The band gap of ZnTe (P6_422) is to be brought to 0.637 eV (tolerance 0.020 eV) by varying the biaxial strain in the (0001) plane. Each run uses r2SCAN in GPAW. Settings that can be run are limited to 0, +0.75, +1.5 and +2.25 %.

Initial setting +1.5 %. Result: 0.758 eV. With the value too high and only one run so far, the next run is at +2.25 %. It gives 0.624 eV.

That meets the target: at +2.25 %, 0.624 eV, after two runs. By interpolation between the runs, the exact value 0.637 eV corresponds to about +2.177 %.